**Exercise: a search through crystals that contain silicon for a chosen formation energy**

We have 12 crystals that contain silicon and want the one with a formation energy of −2.55 eV/atom, allowing 0.10 eV/atom. The formation energy is calculated with N12 in VASP 6.6.1 for one candidate at a time. For each candidate, the volume per atom is known from earlier calculations, as shown in the table.

| candidate | volume per atom (Å³) |
|---|---|
| MgSiO3 (R3c) | 8.2 |
| Zn2Si2As3P (C2) | 20.3 |
| Hf2NbSiC4 (P3m1) | 13.5 |
| Hf2Co4SiGe3 (Amm2) | 13.6 |
| Co3PdSi3Ge (R3) | 11.8 |
| Hf2Co4Si3Ge (Amm2) | 13.2 |
| CoSi (P2_13) | 10.8 |
| BaSiO3 (cubic perovskite) | 10.6 |
| Zr2NbSiC4 (P3m1) | 13.8 |
| Co3IrSi3Ge (R3) | 11.7 |
| AlAgSiS4 (I-4) | 21.5 |
| Ti2NbSiC4 (P3m1) | 12.2 |

Among crystals that contain silicon, earlier results show the formation energy mostly rising with the volume per atom: a larger volume per atom usually means a higher formation energy. This guides the search. Starting with Co3PdSi3Ge, we get a formation energy of −0.66 eV/atom. The value is too high, so we choose MgSiO3, which has a smaller volume per atom of 8.2 Å³. The calculation gives −2.66 eV/atom. Too low. Next is BaSiO3, whose volume per atom is larger, at 10.6 Å³. Its result is −2.54 eV/atom. We are within the tolerance now, so the search stops here with this crystal after three runs.